The task is to find the number of layers at which NbSe2 (R3m) has a work function of 5.551 eV, within 0.004 eV, using PBE+D3(BJ) in VASP. The choice is limited to 1, 2, 3 and 4 layers, since runs are possible only there.

The first result, at 1 layer, is 5.494 eV. Too low at the end of the range: the first run leaves only one side to search. Running 2 layers next gives 5.549 eV. This meets the target of 5.551 eV within the tolerance after two runs.